## Finding a target band gap among crystals that contain silver

Sought here is a crystal among 13 crystals that contain silver with a band gap of 1.779 eV, within 0.080 eV. Values come from r2SCAN in VASP, one candidate at a time.

Known values of mean atomic mass for the candidates are as follows.

| candidate | mean atomic mass (u) |
|---|---|
| AgW2 (Fmmm) | 158.52 |
| ZnAgF3 (Pnma) | 46.05 |
| SrAgHS (P4/nmm) | 57.14 |
| Ag8SnSe6 (Pmn2_1) | 97.03 |
| InAgTeSe (I2_12_12_1) | 107.32 |
| Na3AgGe2S6 (P1) | 42.87 |
| In3AgAs2Te2 (P-4m2) | 107.17 |
| TaAg (Cmmm) | 144.41 |
| AgW (CsCl type) | 145.86 |
| AlNiAgPt (Pmmm) | 97.16 |
| AlAgS2 (P-4m2) | 49.74 |
| AgSbS2 (R-3m) | 73.44 |
| Ag3P (R-3m) | 88.65 |

Earlier results for crystals that contain silver show that those with a higher mean atomic mass mostly have a smaller band gap. This guides the choice. A first calculation, for AgSbS2, returns 0.298 eV. That is too low, so a crystal with a lower mean atomic mass is next: Na3AgGe2S6, whose mean atomic mass is 42.87 u. It gives 1.943 eV. Linear estimate: a mean atomic mass near 45.92 u. The closest remaining candidate is ZnAgF3 at 46.05 u, which yields 1.995 eV. The result for ZnAgF3 moved away from the target, against the rule of thumb, so mean atomic mass is not all that counts. The search goes on. Since the result exceeds the target, SrAgHS follows, with a higher mean atomic mass of 57.14 u, and yields 1.755 eV. SrAgHS meets the target of 1.779 eV with 1.755 eV, after four runs.